The question is which pressure brings the lattice parameter a of CoPt3Si3Ge (Pm) to 5.48 Å, within 0.01 Å. Calculations with MACE-MPA-0 in MACE 0.3.16 answer it. The set of possible settings is limited to 0, 2, 4 and 8 GPa.

First setting: 8 GPa. Result: 5.42 Å.
The value so far is too low. It is known that pressure usually shortens the lattice parameters. This points to 2 GPa. The run there gave 5.46 Å.
Fitting a straight line to the last two points puts the target at about -1.0 GPa. The run at 0 GPa, the nearest option, gives 5.48 Å.
This is close enough to 5.48 Å. The search is complete.